Among 10 crystals of the Cu3Au type, we look for one with a density of 17.331 g/cm³, within 0.300 g/cm³. The density is calculated with revPBE using SIESTA 5.4.2, for one candidate after another.

Each candidate's mean atomic mass is known in advance. The values are as follows.

| candidate | mean atomic mass (u) |
|---|---|
| NbRh3 | 100.4 |
| NbW3 | 161.1 |
| FePd3 | 93.8 |
| CaTl3 | 163.3 |
| Cu3Pt | 96.4 |
| MnPt3 | 160.0 |
| CuPt3 | 162.2 |
| Pd3Pt | 128.6 |
| NbIr3 | 167.4 |
| ZrIr3 | 167.0 |

Among crystals of the Cu3Au type, earlier results show a general pattern: where the mean atomic mass is higher, the density is mostly higher as well. This helps guide the search.

Our first choice is CuPt3, and its density turns out to be 17.942 g/cm³. Too high. MnPt3, with a lower mean atomic mass of 160.0 u, comes next. It yields 17.246 g/cm³. With this result the search ends: this crystal is the one that was looked for.